### Finding the pressure that gives H4SeCN2 (P2_12_12) its target band gap

At which pressure does the band gap of H4SeCN2 (P2_12_12) hit 2.19 eV, within 0.03 eV? We find out by running LDA calculations in Quantum ESPRESSO. Before these calculations, the structures were relaxed with a different method, HSE06+D3. The settings available for runs are 0, 1, 2 and 3 GPa, and only those.

We start at 0 GPa and get 2.67 eV.

Run one was already at the end of the range, and the value was too high. That leaves one direction to go, so the next run used 2 GPa. Result: 2.17 eV.

Close enough to the target of 2.19 eV, so we are done after two runs.